The 12 crystals that contain barium are searched for a formation energy of -3.2520 eV/atom, within 0.0600 eV/atom, by calculating one candidate at a time with r2SCAN in the unnamed code. The table lists the volume per atom of each candidate, as obtained in earlier calculations.

| candidate | structure | volume per atom (Å³) |
|---|---|---|
| BaTi2PbS6 | P4/mmm | 22.0 |
| Ba3TiTa2O9 | P-3m1 | 13.5 |
| BaHfAl2O6 | R32 | 10.8 |
| BaTiO3 | P4mm | 13.0 |
| BaTiS3 | P4mm | 22.6 |
| Ba2ZrTiSe6 | Fm-3m | 27.4 |
| Ba2ScZrO6 | Fm-3m | 14.8 |
| Ba2ScTiO6 | Fm-3m | 13.6 |
| Ba3Ti2TaO9 | P-3m1 | 13.1 |
| Ba2ZrTiS6 | Fm-3m | 23.9 |
| BaSiO3 | cubic perovskite | 10.9 |
| Ba2NbGaO6 | P4/mmm | 13.3 |

The choice is guided by earlier results for crystals that contain barium: where the volume per atom is larger, the formation energy is mostly higher as well.

First candidate: Ba3Ti2TaO9, giving -3.3676 eV/atom.

To bring the value up, Ba2ScTiO6 with a larger volume per atom (13.6 Å³) is calculated next: -3.2567 eV/atom.

With the result inside the tolerance of the target, this crystal is the one sought. The search took two runs.